At which pressure does the mean nearest-neighbour distance of PbTiO3 (P4mm) come to 2.035 Å, within 0.001 Å? We settle this by calculations with LDA in SIESTA 5.4.2. Calculations are available only at the following settings: 0, 5, 10 and 20 GPa.

Starting at 0 GPa, the result is 2.024 Å.

The opening run was placed at the edge of the range of settings. Its result fell short of the target, which leaves only the settings on one side to explore. Moving to 10 GPa gives 2.035 Å. Since this agrees with 2.035 Å within the tolerance, the search is complete after two runs.